The aim was to find the strain along [1-100] under uniaxial stress that brings the lattice thermal conductivity at 300 K of SiC (P3m1) to 289.36 W/(m K), within 3.00 W/(m K). The calculations used PBEsol in GPAW. Only the settings -2, -1, 0, +1 and +2 % can be computed.

At -2 %, the first calculation gave 317.36 W/(m K). Starting at the limit of the range, the first run gave too high a value. The remaining settings all lie on one side of it. Of these, 0 % comes next. Its run gives 296.02 W/(m K). The last two runs define a straight line that meets the target at roughly +0.6 %. The nearest setting we could use was +1 %, and it gave 282.48 W/(m K). The search ends without a suitable setting. The neighbouring settings 0 % and +1 % bracket the target of 289.36 W/(m K). Both results lie outside the tolerance. The nearer result is 296.02 W/(m K), obtained at 0 %. Linear interpolation places the target at about +0.5 %.